# The strain normal to the plane of BaAl4 (I4/mmm) as a function of biaxial strain in the (001) plane

Calculations with PBEsol in VASP 6.6.1 serve to find the biaxial strain in the (001) plane that brings the strain normal to the plane of BaAl4 (I4/mmm) to 0.524 %, to within 0.100 %. Calculations are available only at -1.5, -0.75, +0.75 and +1.5 %, so the answer must be chosen from these settings.

Starting at +0.75 % gives -0.473 %. It is known that a crystal that is stretched in a plane usually gets thinner across it. The present value is too low, so the search moves to -1.5 % and obtains 0.966 %. A linear estimate from the last two results puts the target at about -0.81 %, so the run is made at -0.75 %, the closest setting available, and gives 0.483 %. This agrees with the target of 0.524 % within the tolerance, so the search ends after three runs.